Goal of this workflow: a lattice parameter a of 5.536 Å (within 0.009 Å) for LiAlSn2P4 (I-4), reached by adjusting the pressure. Each run is a PBE calculation in GPAW. You can choose from 0, 1.5, 3 and 6 GPa. Other settings cannot be run.

At 0 GPa, the first calculation comes out at 5.707 Å. We know that pressure usually shortens the lattice parameters. With the current value too high, the workflow steps to 3 GPa and obtains 5.611 Å. A straight line through the last two runs reaches the target at about 5.3 GPa. The nearest available setting is 6 GPa, which gives 5.531 Å. This is within the tolerance of the target, so the search stops here.